### Determination of the volume per atom at which HgS (zinc blende) attains a specified pressure

The pressure of HgS (zinc blende) is to be brought to 1.5 GPa, within 0.2 GPa, by adjusting the volume per atom. Each run is an r2SCAN calculation in VASP. Results can be obtained at 25.047, 25.525, 26.045 and 27.087 Å³ and at no other setting.

Starting at 25.047 Å³, one obtains 2.8 GPa.

The search has so far produced a value that is too high. Because a smaller volume means a higher pressure, it proceeds to 26.045 Å³, where the result is 0.3 GPa.

Drawing a straight line through the two latest results gives roughly 25.57 Å³. The run is made at 25.525 Å³, the nearest available, and returns 1.5 GPa.

That result lies within the tolerance, and the search is complete.

The complete sequence of runs is tabulated below.

| volume per atom (Å³) | pressure (GPa) |
|---|---|
| 25.047 | 2.8 |
| 26.045 | 0.3 |
| 25.525 | 1.5 |